This search covers 12 crystals that contain phosphorus. The aim is a bulk modulus of 100 GPa, with a tolerance of 5 GPa, and the bulk modulus is computed with MACE-MPA-0 in MACE for one candidate at a time.

We start from the formation energy of each candidate, which earlier calculations provide:

\begin{tabular}{lrr}
\hline
candidate & structure & formation energy (eV/atom) \\
\hline
FeRuP & Amm2 & -0.4167 \\
KInP2O7 & C2 & -2.2928 \\
Al3In3P4N2 & P3m1 & -0.3100 \\
Ag6SbPTe6 & R3m & -0.0341 \\
Al3P2N & C222 & -0.7567 \\
Al5P4N & R3m & -0.6216 \\
GaIn2As2P & Imm2 & -0.2742 \\
Al5SbAs5P & Cm & -0.3568 \\
Ga2In2SbAs2P & Pm & -0.2239 \\
BaTaPO2 & P4/mmm & -2.1004 \\
GaIn3P4 & P-43m & -0.2678 \\
Sc2AsPO8 & I-4m2 & -2.7317 \\
\hline
\end{tabular}

We let earlier results guide the search. For crystals that contain phosphorus, those with a higher formation energy have mostly shown a lower bulk modulus.

We started with Al5SbAs5P, which gives 70 GPa. Too low. We therefore moved to a lower formation energy and took Al5P4N, with -0.6216 eV/atom. It yields 101 GPa. This crystal meets the target within the tolerance, so no further candidates were needed after two runs.